Among 9 crystals of space group Pm, one with a minimum optical phonon frequency of 40.7 cm⁻¹, within 2.0 cm⁻¹, is sought. Candidates are calculated one at a time with PET-OMat-S in UPET.

The following table gives, for each candidate, the bulk modulus obtained in earlier calculations.

```
candidate,bulk modulus (GPa)
Ti3CoSi3Ge,140
Ni2PdPtSi2Ge2,143
Ga2In2As3N,61
Hf3PtSi4,135
HfMoN,223
AlIn7Sb2As6,46
Ti3Ni4Si,162
Ga6Sb3As2P,52
Pd4Ir4Si7Ge,173
```

In crystals of space group Pm, as earlier results show, the minimum optical phonon frequency mostly rises with the bulk modulus, being higher where the bulk modulus is higher, and the choice follows this.

The first candidate is Ti3Ni4Si, with a minimum optical phonon frequency of 95.7 cm⁻¹.

Since the result lies above the target, the next candidate should have a lower bulk modulus. The choice is Ga6Sb3As2P (52 GPa), giving 40.8 cm⁻¹.

This crystal is therefore the one sought, found after two runs.